Here is how I looked for the biaxial strain in the (001) plane that brings the density of Co2Pd3Si10 (I4/mmm) to 5.528 g/cm³, within 0.005 g/cm³. All runs used PBEsol in the unnamed code. Only -1.6, -0.8, 0, +0.8 and +1.6 % are available as settings for these runs.

The run at -1.6 % came first, with 5.594 g/cm³. With the current value too high, and given that stretching a crystal usually lowers its density, the sensible next step was 0 %. It produced 5.550 g/cm³. From a linear estimate through the last two runs, the target should be at about +0.80 %. At +0.8 %, the nearest available setting, the result was 5.528 g/cm³. With that, the target of 5.528 g/cm³ is met within the tolerance, and the search is done.